**Among crystals with the cubic perovskite structure that contain chlorine, one crystal with the wanted bulk modulus**

Which of 12 crystals with the cubic perovskite structure that contain chlorine has a bulk modulus of 41.50 GPa, within 0.70 GPa? The bulk modulus is calculated with PBEsol in VASP, one candidate at a time.

The mean nearest-neighbour distance of every candidate is known from previous calculations and is tabulated as follows.

```
candidate  mean nearest-neighbour distance (Å)
KMgCl3                                  2.6742
KHgCl3                                  2.8339
CsPbCl3                                 3.0391
BaLiCl3                                 2.5934
KPbCl3                                  3.0285
CsScCl3                                 2.7455
CsCdCl3                                 2.8200
CsZnCl3                                 2.6842
CsHgCl3                                 2.8574
CsSnCl3                                 2.9844
CsGeCl3                                 2.8212
TaClF3                                  2.1844
```

For crystals with the cubic perovskite structure that contain chlorine, previous results indicate that the bulk modulus is mostly lower where the mean nearest-neighbour distance is larger. Candidates are chosen accordingly.

Starting with CsSnCl3, the result is 25.73 GPa. As the value is below the target, CsHgCl3 is tried next, having a smaller mean nearest-neighbour distance (2.8574 Å). It yields 34.43 GPa. A straight line through the last two results puts the target at a mean nearest-neighbour distance of about 2.7542 Å. Of the candidates left, CsScCl3 comes nearest (2.7455 Å), and it gives 39.54 GPa. From a straight line through the last two points, a mean nearest-neighbour distance of about 2.7026 Å is expected to meet the target. CsZnCl3 comes closest at 2.6842 Å and gives 41.52 GPa. The calculation for CsZnCl3 gives 41.52 GPa, which meets the target after four runs.